Calculations with GLLB-SC in GPAW 26.7.0 are used to search 9 crystals that contain zinc for one whose minimum direct gap comes to 2.9 eV, allowing a deviation of 0.1 eV, with one candidate calculated at a time. Structural relaxation had been performed earlier with PBEsol, and the resulting crystal structures were used as they were.

For all candidates the mean atomic mass is known in advance, as the following table shows.

| candidate | mean atomic mass (u) |
|---|---|
| ZnBeS2 (P-4m2) | 34.6 |
| ZnGa2Se4 (I-4) | 74.4 |
| BaZnAsF (P4/nmm) | 74.2 |
| ZnHgS2 (P3m1) | 82.5 |
| ZnBeTeS (Cm) | 58.5 |
| ZnCdF4 (Cmmm) | 42.3 |
| ZnCd2S3 (Imm2) | 64.4 |
| ZnGa2O4 (spinel) | 38.4 |
| MgZn2S3 (P3m1) | 41.9 |

Earlier results for crystals that contain zinc show that those with a higher mean atomic mass mostly have a smaller minimum direct gap, and this trend guides the choice of candidates.

The first candidate is MgZn2S3, and its minimum direct gap is calculated to be 4.1 eV. The result is too high, so a candidate with a higher mean atomic mass is needed, and ZnBeTeS, at 58.5 u, gives 2.9 eV. The search therefore ends with this crystal, which matches the target of 2.9 eV after two runs.